For Cd5HgS6 (Pm), which share of Cd replaced by Zn gives a bulk modulus of 64.47 GPa? A result within 1.00 GPa counts. We find out with Stillinger-Weber in LAMMPS 22 Jul 2025. The calculations can be done at 20, 60, 80 and 100 %. No other settings are available.

The first run, at 100 %, gives 83.05 GPa. The first run sat at one end of the settings, and the value was too high. There is nowhere to go but the other way. So the next run uses 80 %, which gives 82.32 GPa. That step went the right way, but not far enough. The next run is at 60 %, further on. It gives 75.22 GPa. The linear estimate from the last two runs is about 30 %. The nearest setting is 20 %. There we get 63.89 GPa. Good, that is within the tolerance. No more runs are needed.